**Mean nearest-neighbour distance of NaLaTi2O6 (P4/mmm) as a function of biaxial strain in the (100) plane**

At which biaxial strain in the (100) plane does the mean nearest-neighbour distance of NaLaTi2O6 (P4/mmm) come to 2.0714 Å, within 0.0020 Å? The question is addressed by calculations with PET-OMAD-S, carried out in UPET 0.3.1. Runs can be carried out at -2, -1, 0, +1 and +2 %, and at no other settings.

The search begins at 0 %, where the result is 2.0824 Å. As the result is too high and stretching a crystal usually moves its atoms apart, the search moves to -2 %. That run gives 2.0584 Å. According to a linear estimate from the last two runs, the target lies at about -0.9 %. A run at the nearest available setting, -1 %, gives 2.0702 Å. This lies within the tolerance, and the search ends.